**Target Young's modulus in crystals of space group Cm: candidate search**

9 crystals of space group Cm are candidates. Goal: Young's modulus 79.4 GPa within 3.0 GPa. The Young's modulus of each is computed in turn with PBE+D3(BJ) in the unnamed plane-wave code.

For each candidate, the volume per atom is already available from earlier calculations. Values are listed below.

| candidate | volume per atom (Å³) |
|---|---|
| Ga2SbBr | 28.4 |
| GaInTeSe | 30.4 |
| Nb2SeS3Br4 | 24.1 |
| In3TeSeS | 30.7 |
| WMoO4 | 11.5 |
| WMo3S8 | 17.3 |
| Al3GaTeSe3 | 26.0 |
| SiGeP2 | 19.5 |
| P4SeS5 | 19.1 |

Among crystals of space group Cm, a larger volume per atom mostly goes with a lower Young's modulus, according to earlier results. The search uses this.

Ga2SbBr is calculated first: 26.3 GPa. Below target. SiGeP2, whose volume per atom is smaller at 19.5 Å³, gives 77.8 GPa. This crystal matches the target of 79.4 GPa. The search ends after two runs.